# Mean nearest-neighbour distance of Hf4ZnAu (C2/m) as a function of share of Hf replaced by Ti

For Hf4ZnAu (C2/m), the mean nearest-neighbour distance is to be brought to 2.84 Å, within 0.01 Å, by choice of share of Hf replaced by Ti. Each run is a calculation with PET-OMat-S in UPET 0.3.1. Runs can be carried out at 0, 25, 50, 75 and 100 % and at no other setting.

A first calculation at 25 % returns 2.87 Å. Since the value exceeds the target and one run gives no direction, the next run is at 75 %. The result is 2.82 Å. Fitting a straight line to the last two runs gives roughly 55 %. The closest setting is 50 %, where the value is 2.84 Å. This meets the target 2.84 Å within the tolerance. The search ends, having taken three runs.